We look for a formation energy of −2.0601 eV/atom, to within 0.1000 eV/atom, among 13 crystals of space group Cmmm, calculating the candidates one by one with SevenNet-l3i5 in SevenNet. From earlier calculations, the mean nearest-neighbour distance of each candidate is already known, and the table below lists these values.

\begin{tabular}{lr}
\hline
candidate & mean nearest-neighbour distance (Å) \\
\hline
NaLiTa2O6 & 2.09 \\
ZrHf2C3 & 2.33 \\
TiMo3 & 2.72 \\
NiCu & 2.45 \\
Co3Pd2Si3Ge2 & 2.37 \\
Zr2ZnInNi & 2.63 \\
ZrTeO4 & 2.15 \\
Bi4TeSeO4 & 2.56 \\
In4SbAs3 & 2.88 \\
AgIr & 2.74 \\
HfSiO4 & 1.86 \\
TiNbS4 & 2.42 \\
CaCd2S3 & 2.61 \\
\hline
\end{tabular}

Within crystals of space group Cmmm, earlier results show the mean nearest-neighbour distances and formation energies mostly rising together, with a larger mean nearest-neighbour distance usually meaning a higher formation energy. This is what guides our choice.

We start with In4SbAs3, which gives −0.0343 eV/atom. The result is above the target, so we pick a crystal with a smaller mean nearest-neighbour distance. Co3Pd2Si3Ge2, at 2.37 Å, gives −0.3000 eV/atom. The value is too high. HfSiO4 has a smaller mean nearest-neighbour distance, namely 1.86 Å, so it comes next, giving −2.9200 eV/atom. Going by a linear estimate through the last two results, the target lies at a mean nearest-neighbour distance near 2.03 Å. Among the remaining crystals, NaLiTa2O6 is closest with 2.09 Å, and it gives −2.6306 eV/atom. Since this falls short, the next candidate should have a larger mean nearest-neighbour distance. We take ZrHf2C3, with 2.33 Å, and get −0.9526 eV/atom. The straight line through the last two results meets the target at a mean nearest-neighbour distance of about 2.17 Å, so ZrTeO4, with 2.15 Å, comes next. It gives −2.0256 eV/atom. The value agrees with the target within the tolerance, and the search is complete after six runs.